**Finding the biaxial strain in the (10-10) plane that gives AlCuO2 (P6_3/mmc) the wanted maximum zone-centre phonon frequency without LO shift**

For AlCuO2 (P6_3/mmc), the task is to tune the biaxial strain in the (10-10) plane until the maximum zone-centre phonon frequency without LO shift is 908.6 cm⁻¹ to within 5.0 cm⁻¹. The calculations were done with rigid-ion Morse in LAMMPS 22 Jul 2025. We can only run at -0.8, 0, +0.8 and +1.6 %, which means the closest match among those is the best we can report.

The first setting tried is 0 %, which gives 978.6 cm⁻¹.
That's too high, and from one run there's no telling which way to go, so the second run is at -0.8 %. It gives 1016.4 cm⁻¹.
The linear estimate from the last two runs is about +1.48 %. I used the nearest available setting, +1.6 %, and got 907.8 cm⁻¹.
That sits within the tolerance of the target, so no further runs are needed. Total: three runs.

The table below gathers every run from the steps above, in chronological order.

\begin{tabular}{lr}
\hline
strain (\%) & max. phonon at Γ, no LO shift (cm⁻¹) \\
\hline
0 & 978.6 \\
-0.8 & 1016.4 \\
1.6 & 907.8 \\
\hline
\end{tabular}